Among 14 crystals of space group P6_3/mmc, a crystal with a minimum direct gap of 0.47 eV ± 0.07 eV is sought. Candidates are calculated one by one with LDA in GPAW.

Earlier calculations give the following values of the volume per atom for the candidates.

| candidate | volume per atom (Å³) |
|---|---|
| GaBiO3 | 13.20 |
| Li3Sb | 18.45 |
| NiO2 | 10.35 |
| Rb2Te | 38.12 |
| CsInO2 | 16.08 |
| MoSe2 | 19.34 |
| ScAuO2 | 13.18 |
| WSe2 | 19.47 |
| Na3Sb | 27.25 |
| LuGaO3 | 11.75 |
| MgTe | 30.23 |
| ScInSe3 | 25.33 |
| NaNbSe2 | 19.30 |
| NaNbS2 | 16.94 |

The selection uses a trend seen in earlier results for crystals of space group P6_3/mmc: a larger volume per atom mostly comes with a smaller minimum direct gap.

NaNbS2 is taken first. Result: 1.44 eV. The result is too high. Na3Sb, with a larger volume per atom of 27.25 Å³, follows and gives 0.51 eV. This is within the tolerance of the target, so this crystal is the one sought.